The aim is to find the strain along [110] under uniaxial stress that brings the volume per atom of LuYMgOs (F-43m) to 20.83 Å³, within 0.01 Å³. We answer this with PBEsol in CP2K 2026.2. The available settings are limited to -0.8, 0, +0.8 and +1.6 %.

At 0 %, the first calculation yields 20.71 Å³.

We know that stretching a crystal usually gives it more volume. As the present value is too low, the search continues with +1.6 % and obtains 20.83 Å³.

The search therefore ends after two runs, since the result falls within the tolerance.